Which of 12 crystals of space group C222 has a shear modulus of 48.59 GPa, within 4.00 GPa? The shear modulus is calculated with PET-OMat-S in UPET, one candidate at a time.

The table lists the volume per atom of each candidate, taken from earlier calculations.

```
candidate     volume per atom (Å³)
Hf3NbSi8                     15.82
NiCuSn8                      24.14
Hf2TiSi6                     15.62
HfVMo2O8                     13.07
TiNbSi3Ge                    14.94
Hf3VSi8                      15.36
HfNb2O6                      24.46
Zr2TiTaSi8                   15.56
MgZnCd3Te4Se                 33.24
Ga6AsP5                      21.32
WMo2Si6                      13.56
Hf3TaSi8                     15.81
```

Previous results for crystals of space group C222 relate the two properties. Those with a larger volume per atom mostly have a lower shear modulus, and this directs the choice.

The first candidate is Hf2TiSi6. Its shear modulus comes out as 81.17 GPa. A value above the target calls for a larger volume per atom. The choice is Ga6AsP5, whose volume per atom is 21.32 Å³, and its result is 47.46 GPa. The calculation for Ga6AsP5 gives 47.46 GPa, which meets the target.